The aim is to find a crystal among 10 crystals of three elements whose minimum direct gap is 2.6 eV, accurate to 0.1 eV. Candidates are run one at a time with HSE06 in VASP. The crystal structures were relaxed beforehand with r2SCAN.

Below, each candidate is listed with its known mean atomic mass.

| candidate | structure | mean atomic mass (u) |
|---|---|---|
| GaAlN2 | Pmn2_1 | 31.18 |
| Cd4TeSe3 | P3m1 | 101.77 |
| ZnBeSe2 | Pmn2_1 | 58.08 |
| NaAuO2 | C2/m | 62.99 |
| ZnSnO2 | Pm | 54.02 |
| ZrSi2O6 | Immm | 27.04 |
| Zn4Se3S | P-43m | 66.31 |
| B2CS | I-42d | 16.42 |
| HgCdTe2 | Pmc2_1 | 142.05 |
| ZnCdO2 | Cm | 52.45 |

In earlier work on crystals of three elements, the minimum direct gap has generally been smaller where the mean atomic mass is higher, so we pick candidates with that in mind.

A first calculation, for NaAuO2, yields a minimum direct gap of 3.3 eV. This is above the target, so we move to a crystal with a higher mean atomic mass, namely Cd4TeSe3 (101.77 u), which gives 1.0 eV. The last two results, taken on a straight line, reach the target at a mean atomic mass of approximately 74.79 u. The candidate closest to this value is Zn4Se3S (66.31 u), for which the result is 2.6 eV. This is the crystal we were looking for, so the search ends here.